We run tblite with GFN1-xTB on SiSn (P-6m2) and change the biaxial strain in the (0001) plane until the density lands on 4.544 g/cm³, within 0.005 g/cm³. We can only run calculations at -2.4, -1.6, -0.8 and 0 %, so those are the settings we have to work with.

We begin with 0 %, which gives 4.470 g/cm³. Right now we are too low. Here the physics helps: stretching a crystal usually lowers its density. That points us to -0.8 %, which gives 4.504 g/cm³.

The linear estimate from the last two runs puts the target at about -1.74 %. So we go to -1.6 %, the nearest setting we have, which gives 4.544 g/cm³. We now hit 4.544 g/cm³ within the tolerance, which finishes the search after three runs.